To find which of 12 crystals of space group P-3m1 reaches a density of 5.807 g/cm³ within 0.200 g/cm³, candidates are calculated in turn with PBE in the unnamed code.

Each candidate's mean atomic mass, which is already available, is given in the table below.

| candidate | mean atomic mass (u) |
|---|---|
| Si2Bi2Te | 120 |
| Ca4Ge2N | 46 |
| Ge | 73 |
| AlGa5N6 | 38 |
| Ca2H3 | 17 |
| Ti2AlN3 | 27 |
| Lu2Se3 | 117 |
| Mg3Se4 | 56 |
| MgSi2N2 | 22 |
| Pt3P2 | 129 |
| ZrSi2O6 | 27 |
| HfTi5N6 | 42 |

The search is guided by a trend seen in earlier results for crystals of space group P-3m1, where a higher mean atomic mass mostly comes with a higher density. The first calculation, for Pt3P2, yields a density of 13.275 g/cm³. To bring the value down toward the target, we move to a lower mean atomic mass with Ca2H3, whose mean atomic mass is 17 u. Its result is 1.905 g/cm³. Joining the last two results with a straight line points to a mean atomic mass of about 55 u. Among those still untried, Mg3Se4 (56 u) is nearest, and its result is 4.070 g/cm³. A straight line through the last two results puts the target at a mean atomic mass of about 87 u. Of the crystals left, Ge comes nearest (73 u), and it gives 5.051 g/cm³. As the result falls short of the target, we turn to a crystal with a higher mean atomic mass, namely Lu2Se3 (117 u), which yields 6.467 g/cm³. After five runs, the search ends without a match. The results so far, taken together with the rule that guided the search, indicate that the wanted crystal should have a mean atomic mass between 73 u and 117 u. None of the untried candidates falls in that range, however. The closest result was that of Lu2Se3, at 6.467 g/cm³.